This section searches 13 crystals that contain gold for one with a maximum zone-centre phonon frequency without LO shift of 229.53 cm⁻¹ to within 8.00 cm⁻¹, calculating the maximum zone-centre phonon frequency without LO shift of each candidate in turn with PBEsol in Quantum ESPRESSO.

For each candidate, the mean nearest-neighbour distance from earlier calculations is as follows.

| candidate | mean nearest-neighbour distance (Å) |
|---|---|
| HfAlAu (half-Heusler) | 2.69 |
| HfInAu2 (Heusler) | 2.89 |
| ZnAu3 (Cu3Au type) | 2.84 |
| AlAuTe2 (P-3m1) | 2.87 |
| HfAu2 (I4/mmm) | 2.87 |
| AuSn3 (Cu3Au type) | 3.22 |
| BaAuTeF (P4/nmm) | 2.75 |
| Sr2AuAs (Heusler) | 3.25 |
| Li2AgAu (Heusler) | 2.66 |
| Ba2AuP (Heusler) | 3.36 |
| ZnAu (Fd-3m) | 2.73 |
| CsAuCl3 (I4/mmm) | 2.59 |
| YAuPb (half-Heusler) | 2.91 |

For crystals that contain gold, earlier results indicate that the maximum zone-centre phonon frequency without LO shift is mostly lower when the mean nearest-neighbour distance is larger. This is used to select candidates.

The first candidate is HfInAu2. Its maximum zone-centre phonon frequency without LO shift comes out as 128.41 cm⁻¹.

Too low. Moving to a smaller mean nearest-neighbour distance, CsAuCl3 (2.59 Å) is calculated next and gives 334.05 cm⁻¹.

A straight line through the previous two results gives a mean nearest-neighbour distance of about 2.74 Å for the target. Next is BaAuTeF (2.75 Å), the nearest remaining, with 227.39 cm⁻¹.

This crystal satisfies the tolerance for the target value 229.53 cm⁻¹, which ends the search after three runs.